Which of 11 crystals that contain aluminium has a minimum direct gap of 1.20 eV, within 0.20 eV? We calculate the minimum direct gap with r2SCAN in VASP, one candidate at a time.

The volume per atom of each candidate is known from earlier calculations and is listed in the table below.

| candidate | structure | volume per atom (Å³) |
|---|---|---|
| AlInSe3 | Cm | 24.56 |
| Y2Sc3Al3N8 | Cm | 11.46 |
| ScAlCu2O4 | C2/m | 11.38 |
| RbAlF4 | Pmmn | 13.58 |
| AlGaInN3 | P2_1 | 12.26 |
| ScAlGa2N4 | Pm | 11.91 |
| Al3Ga3Sb5As | P3m1 | 28.07 |
| LaLuAl2O6 | P4/mmm | 10.31 |
| Al2BP3 | Imm2 | 17.29 |
| AlBAs2 | P3m1 | 18.21 |
| Al2GaB3N6 | P31m | 8.35 |

Earlier results for crystals that contain aluminium show that those with a larger volume per atom mostly have a smaller minimum direct gap, and we use this to guide the choice.

First, ScAlGa2N4 is calculated, with a result of 3.21 eV. Since the result is above the target, the next candidate should have a larger volume per atom. We choose Al2BP3 (17.29 Å³), which gives 1.49 eV. We next take AlBAs2, whose volume per atom of 18.21 Å³ is closest to the linear estimate of 18.20 Å³ from the last two results. It gives 0.55 eV. After three runs, we stop the search without having found the crystal we were looking for. The rule we followed, together with the values obtained so far, places the wanted volume per atom between 17.29 Å³ and 18.21 Å³. No candidate left on the list lies in that interval. The nearest value we obtained was 1.49 eV, for Al2BP3.